The question is which thickness of a hydrogen-capped film with (001) faces brings the band gap of Si (diamond) to 1.447 eV, within 0.030 eV. Calculations with AM05 in SIESTA answer it. Runs are possible only at 4.1, 5.4, 6.8 and 8.2 Å.

Run one is at 5.4 Å. It gives 1.943 eV. The value exceeds the target. One run cannot show which way to go. A second run at 6.8 Å gives 1.608 eV. Right direction, too small a step. The next setting is 8.2 Å. It yields 1.430 eV. This matches the target within the tolerance. The search ends here.